Searching among crystals that contain sulfur for a chosen band gap

To find which of 11 crystals that contain sulfur reaches a band gap of 1.78 eV within 0.04 eV, candidates are calculated in turn with HSE06@PBE in GPAW. The geometries of the crystals come from an earlier relaxation with r2SCAN+rVV10. The mean atomic mass is already known for each candidate and is listed in the following table.

\begin{tabular}{lrr}
\hline
candidate & structure & mean atomic mass (u) \\
\hline
B2S3 & R-3c & 24 \\
WMoS4 & P-6m2 & 68 \\
MgPbS2 & P3m1 & 74 \\
Mo4Te5Se2S & Cm & 101 \\
Ga2SeS & P-6m2 & 63 \\
WMo3Te4Se3S & Pm & 104 \\
Sn2SeS & Pmc2\_1 & 87 \\
PtSnSe2S2 & Pm & 89 \\
Ge4Se3S & Cc & 70 \\
Ge2SeS & Pm & 64 \\
Mo2Te3S & Cm & 101 \\
\hline
\end{tabular}

Previous work on crystals that contain sulfur indicates that a higher mean atomic mass usually accompanies a smaller band gap. This relation helps decide which candidate to try next.

1. The search starts with Ga2SeS. Its calculated band gap is 2.00 eV.
2. The value is above the target. The next candidate therefore has a higher mean atomic mass: MgPbS2, at 74 u, gives 1.79 eV.

The result falls within the tolerance, so this crystal is the one sought, found after two runs.